Calculations with PBE in CP2K serve to find the biaxial strain in the (001) plane that brings the minimum direct gap of LaScSi2O7 (C2) to 4.86 eV, to within 0.01 eV. Calculations are available only at -3, -2, -1 and 0 %, so the answer must be chosen from these settings.

A first calculation at 0 % yields 4.77 eV. The opening run, at the outermost setting, returned a value that is too low. The remaining candidates all lie on one side of it, so -2 % follows, with a result of 4.86 eV. The result is within the tolerance, which ends the search after two runs.